## Finding the pressure that gives GeO (Cmc2_1) a chosen lattice parameter a

At which pressure does the lattice parameter a of GeO (Cmc2_1) reach 4.450 Å, within 0.004 Å? rev-vdW-DF2 calculations in VASP answer this. Runs are possible at 0, 1, 2 and 4 GPa, and at no other setting.

At 0 GPa, the first calculation yields 4.495 Å. The current result is too high. We use the fact that pressure usually shortens the lattice parameters and choose 1 GPa as the next setting. This run gives 4.472 Å. A linear estimate puts the target at about 2.0 GPa. The closest available setting is 2 GPa, which yields 4.451 Å. We accept this result, since it falls within the tolerance around the target 4.450 Å. The search ends after three runs.

Here are all the runs from the steps above, listed in the order in which they run.

<table>
<tr><th>pressure (GPa)</th><th>a (Å)</th></tr>
<tr><td>0</td><td>4.495</td></tr>
<tr><td>1</td><td>4.472</td></tr>
<tr><td>2</td><td>4.451</td></tr>
</table>